## Volume per atom of Nb2SiN3 (P-3m1) as a function of biaxial strain in the (0001) plane

SevenNet-l3i5 calculations in SevenNet locate the biaxial strain in the (0001) plane that gives Nb2SiN3 (P-3m1) a volume per atom of 9.444 Å³, within 0.020 Å³. We can run calculations only at -3.6, -2.4, -1.2 and 0 %.

The search begins at -3.6 %, which gives 9.300 Å³. The current result is too low, and stretching a crystal usually gives it more volume. The search therefore tries -2.4 % next and obtains 9.443 Å³. The result lies within the tolerance, which ends the search after two runs.